**Finding the pressure that gives Au4NF (P-43m) a chosen mean nearest-neighbour distance**

We look for the pressure at which Au4NF (P-43m) has a mean nearest-neighbour distance of 2.0188 Å, within 0.0020 Å, using r2SCAN in VASP. Runs are possible only at the following settings: 0, 2.5, 5 and 10 GPa.

The search begins with a run at 5 GPa, which gives 1.9940 Å. The current result is too low. We know that pressure usually brings the atoms closer together, so we move to 0 GPa, and the value there is 2.0201 Å. That meets the target: at 0 GPa, the result is 2.0201 Å, after two runs in all.